Our question: at what biaxial strain in the (0001) plane does the maximum zone-centre phonon frequency without LO shift of ZrSiC2 (R3m) reach 756.66 cm⁻¹, within 0.90 cm⁻¹? We answer it with PBEsol calculations in VASP. Our choice is limited to 0, +1.2, +2.4 and +3.6 %. Any other setting is outside what we can compute.

Run one, at +2.4 %, gives 751.01 cm⁻¹. The result lies below the target. One run gives no direction, so we test +3.6 %. That gives 745.80 cm⁻¹. A linear estimate gives about +1.1 %. We pick +1.2 %, the closest available setting. The run gives 757.06 cm⁻¹. This is close enough to the target of 756.66 cm⁻¹. We stop here.